The task is to identify, from 10 point defects in crystals that contain nitrogen, a crystal whose change in volume per atom equals 10.8 % within 0.1 %. I proceed candidate by candidate, calculating the change in volume per atom with PET-OMAD-S in UPET 0.3.1.

Earlier calculations provide the distance to the site's neighbours of every candidate, and I collect them here.

\begin{tabular}{lrrr}
\hline
candidate & crystal structure & defect & mean distance to neighbours (Å) \\
\hline
Al4B3As6N & Cm & In-doped, cell of 42 atoms & 2.5759 \\
HfTiCN & P4/mmm & 12.5\% Zr, +0.5\% biaxial strain in the (001) plane & 2.2429 \\
Y2ScInN4 & C2/m & Sn-doped, cell of 32 atoms & 2.3000 \\
ZrN & NiAs type & 25\% P & 2.5996 \\
InAlN2 & Cm & P-doped, cell of 32 atoms & 2.3189 \\
Sc2AlN3 & Immm & Sn-doped, cell of 30 atoms & 2.1997 \\
Ta2W4CN5 & Cm & 10\% O & 2.2550 \\
Ga2PN & P3m1 & Te-doped, cell of 36 atoms & 2.5350 \\
Zr5C2N3 & R-3m & S-doped, cell of 40 atoms & 2.4527 \\
W3Mo2N5 & Cm & 16.7\% Ta & 2.1849 \\
\hline
\end{tabular}

Earlier results for point defects in crystals that contain nitrogen show that those with a larger distance to the site's neighbours mostly have a larger change in volume per atom. I use this to guide the choice of the next candidate.

1. The search starts with P-doped InAlN2. Its change in volume per atom is 3.8 %.
2. This is too low, so I turned to a crystal with a larger distance to the site's neighbours: ZrN with 25% P, whose distance to the site's neighbours is 2.5996 Å. It gives 10.8 %.

That matches the target of 10.8 %, and the search among the crystals is complete.